Finding the pressure at which BaSrZr2O6 (Imm2) reaches a target lattice parameter a

To determine at which pressure the lattice parameter a of BaSrZr2O6 (Imm2) comes to 5.6770 Å (within 0.0090 Å), we performed a series of PBEsol calculations with VASP. Runs can be carried out only at 0, 4, 8 and 16 GPa, with no intermediate settings.

The search starts at 0 GPa with a result of 5.8580 Å. It is known that pressure usually shortens the lattice parameters. As the value reached so far is too high, the search moves to the side this points to, where 4 GPa gives 5.8072 Å. According to a linear estimate from the last two runs, the target is reached at about 14.3 GPa. At 16 GPa, the closest available setting, we find 5.6750 Å. This value is within the tolerance, so the search ends after three runs.

For completeness, every run discussed in this section is collected in the following table in chronological order.

\begin{tabular}{lr}
\hline
pressure (GPa) & a (Å) \\
\hline
0 & 5.8580 \\
4 & 5.8072 \\
16 & 5.6750 \\
\hline
\end{tabular}